The aim is to find the biaxial strain in the (001) plane at which Ba2Cd2BiAsF2 (P4mm) has a volume per atom of 24.80 Å³, to within 0.02 Å³. The runs use PET-MAD-S 1.6+D3(BJ) in UPET 0.3.1. The settings available for the runs are -1, -0.5, 0, +0.5 and +1 %, and no others.

Run one is at 0 %. It gives 24.66 Å³.

The current value is too low. From physics, stretching a crystal usually gives it more volume. That points us to +1 %, and the run gives 24.79 Å³. The value lies within the tolerance of the target, so no further runs are needed.